Which of the 16 crystals of four elements has an effective hole mass of 1.784 mₑ, within 0.070 mₑ, is found by calculating candidates in turn with WC in FLEUR. The geometries come from an earlier relaxation with PBE. From earlier calculations, the band gap of every candidate is known. The values are:

| candidate | structure | band gap (eV) |
|---|---|---|
| ZnPbTeSe | P3m1 | 0.67 |
| Mg2TiSiO6 | R3 | 3.37 |
| ZnBeTeSe | P3m1 | 1.18 |
| LaAgTeS | P2_1/c | 0.65 |
| Li4Zn4As3P | P-43m | 0.62 |
| La2AlBiO6 | R-3 | 1.94 |
| YScAl2N4 | Pmm2 | 0.78 |
| Li2TaNbO6 | R-3 | 2.78 |
| CsKICl | R3m | 3.79 |
| YSc2InN4 | I-4m2 | 0.73 |
| Al2BAs2P | Imm2 | 0.49 |
| AlGaInP3 | P3m1 | 0.88 |
| AlIn2AsP2 | P3m1 | 0.69 |
| YScAlN3 | P3m1 | 0.31 |
| Ga5InAs3P3 | P3m1 | 0.34 |
| Y6ScInN8 | P2/m | 0.46 |

The choice is guided by earlier results for crystals of four elements: in these, a larger band gap mostly comes with a larger effective hole mass.

LaAgTeS is calculated first and gives 0.323 mₑ. To raise the result, Li2TaNbO6 is taken next, with a larger band gap of 2.78 eV. It gives 1.812 mₑ. This is the crystal that was looked for. The search took two runs.